Calculations with PET-OMAD-S in UPET 0.3.1 are used to find the pressure that brings the volume per atom of SiGe (P3m1) to 19.94 Å³, within 0.06 Å³. Calculations are available only at the following settings: 0, 1.5, 3, 4.5 and 6 GPa.

Starting at 0 GPa, the value comes out as 21.20 Å³.

Because pressure lowers the volume per atom and the value so far is too high, 1.5 GPa is the setting to try next. It gives 20.81 Å³.

A straight line through the two latest runs gives about 4.8 GPa. Rounded to the nearest setting, 4.5 GPa, the run yields 20.13 Å³.

By a linear estimate, the target lies at about 5.3 GPa. The next run uses the nearest available setting, 6 GPa, and gives 19.82 Å³.

No available setting meets the target of 19.94 Å³. The results for the neighbouring settings 4.5 GPa and 6 GPa bracket it, but neither lies within the tolerance. The closest is 6 GPa, with 19.82 Å³. A straight line between the two results reaches the target at about 5.4 GPa.